Crystals of three elements selected by their effective hole mass

The aim is to find, among 12 crystals of three elements, a crystal with an effective hole mass of 2.22 mₑ, allowing 0.10 mₑ. Calculations with PBEsol in Quantum ESPRESSO are done for one candidate after another. The geometries were taken from an earlier relaxation with PBE.

Each candidate's band gap is known from earlier calculations. These values are shown below.

| candidate | band gap (eV) |
|---|---|
| RbAlO2 (Pna2_1) | 3.612 |
| Al3As2P (P3m1) | 1.297 |
| Ti2N2O (Cc) | 1.423 |
| ScTaO4 (Cmmm) | 2.525 |
| Sc2CdS4 (I-4) | 2.291 |
| TiSiO4 (Cmmm) | 1.045 |
| CsReS4 (I4_1/amd) | 1.140 |
| MgCO3 (R-3c) | 4.918 |
| SiGe3O8 (C2) | 3.592 |
| YTaO4 (I-4m2) | 2.513 |
| InBN2 (R3m) | 0.754 |
| YGaN2 (R-3m) | 1.506 |

Earlier results give a useful pointer here: among crystals of three elements, those with a larger band gap tend, in most cases, to have a larger effective hole mass as well.

1. The search starts with TiSiO4, whose effective hole mass is found to be 1.86 mₑ.
2. As the value is too low, the next candidate should have a larger band gap. For YGaN2, with 1.506 eV, the calculation gives 0.65 mₑ.
3. Contrary to the expected tendency, YGaN2 lies further from the target. The band gap alone does not decide the outcome, and we continue. Since the value is too low, we move to a crystal with a larger band gap, namely SiGe3O8 at 3.592 eV. Its result is 2.92 mₑ.
4. The last two results, joined by a straight line, point to a band gap of about 2.949 eV. We take ScTaO4, whose band gap of 2.525 eV is closest, and obtain 2.17 mₑ.

Since this result falls within the tolerance, this is the crystal that was sought, found after four runs.